Question: which biaxial strain in the (100) plane gives Sn4Te3S5 (Cm) a mean nearest-neighbour distance of 2.67 Å, to within 0.01 Å? Runs with VASP 6.6.1 at the PBE+D3(BJ) level settle it. No setting other than -1.5, 0, +1.5 and +3 % can be run.

The first run, at 0 %, gives 2.69 Å. -1.5 % is run next, because the value is too high and stretching a crystal usually moves its atoms apart. It gives 2.67 Å. The target, 2.67 Å, is met within tolerance, and the search ends.